**Finding the biaxial strain in the (001) plane for a target mean nearest-neighbour distance in GaAlAs2 (Cm)**

The question is at which biaxial strain in the (001) plane the mean nearest-neighbour distance of GaAlAs2 (Cm) reaches 2.4623 Å, within 0.0010 Å. Calculations with r2SCAN in VASP answer it. The available settings are limited to -1, 0, +1 and +2 %.

The first run is at 0 %. It gives 2.4519 Å. The current value is too low. From physics, stretching a crystal usually moves its atoms apart. The search therefore moves to +1 %. This run gives 2.4578 Å. By a linear estimate, the target lies at about +1.8 %. We take the nearest available setting, +2 %. The result is 2.4628 Å. That meets the target of 2.4623 Å. No further runs are needed.